The task is to find, among 12 crystals that contain cadmium, the one with a mean nearest-neighbour distance of 2.153 Å within 0.020 Å. Calculations with MACE-MPA-0 in MACE treat the candidates one by one. The table below gives the known mean atomic mass for all candidates.

| candidate | mean atomic mass (u) |
|---|---|
| Cd4TeS3 (R-3m) | 84.18 |
| ZnCdSe2 (I-42d) | 83.93 |
| BaCaCd2O4 (P4/mmm) | 58.28 |
| MgCd2Se3 (Immm) | 81.01 |
| CdFe2Hg (Heusler) | 106.17 |
| GaCd4AgO6 (P2/m) | 60.27 |
| Zn2Be3CdTe3Se3 (P31m) | 74.16 |
| Mg2Zn3CdO6 (Pm) | 37.76 |
| Zn3CdHg2S6 (Cm) | 75.17 |
| MgCdHgSe3 (P3m1) | 95.70 |
| ZnCd3O4 (Pmmm) | 58.33 |
| Ca3In3CdPb (R-3m) | 98.04 |

The search relies on a trend from earlier results for crystals that contain cadmium: where the mean atomic mass is higher, the mean nearest-neighbour distance is mostly larger as well.

The first candidate is MgCd2Se3. Its mean nearest-neighbour distance is 2.809 Å.

Too high. A candidate with a lower mean atomic mass follows, namely Mg2Zn3CdO6 at 37.76 u, and yields 2.145 Å.

The crystal therefore fits the target, which ends the search.